A bulk modulus of 159.7 GPa, within 7.0 GPa, is looked for among 14 crystals that contain gallium. Candidates are calculated singly with MACE-MPA-0+D3(BJ) in MACE 0.3.16.

Values of formation energy, known for each candidate from previous calculations, are summarised in the following table.

| candidate | formation energy (eV/atom) |
|---|---|
| Sc3Al4GaN8 (Cm) | -1.458 |
| YGaN2 (P-4m2) | -0.918 |
| AlGa5As6 (Cm) | -0.338 |
| AlGaInP3 (C222) | -0.373 |
| ScAl2GaO6 (R3) | -3.059 |
| Sc2AlGaIn2N6 (Pm) | -0.877 |
| Ga8Se5S3 (P3m1) | -0.641 |
| Ga2In2Sb3As (Pm) | -0.089 |
| Al3GaS6 (R3) | -1.028 |
| GaInP2 (P3m1) | -0.255 |
| GaBP2 (P3m1) | -0.138 |
| Li2AlGaO4 (Pc) | -2.581 |
| Ga3In5S8 (P3m1) | -0.629 |
| GaB3PN3 (Cm) | -0.413 |

Earlier results for crystals that contain gallium show that those with a higher formation energy mostly have a lower bulk modulus. This was used to guide the choice of candidates. For YGaN2, the first candidate, a bulk modulus of 116.7 GPa is calculated. The result is below the target. Sc3Al4GaN8, whose formation energy is lower (-1.458 eV/atom), is calculated next, and 163.9 GPa is obtained. The target of 159.7 GPa is met within the tolerance, so this crystal is the one that was looked for.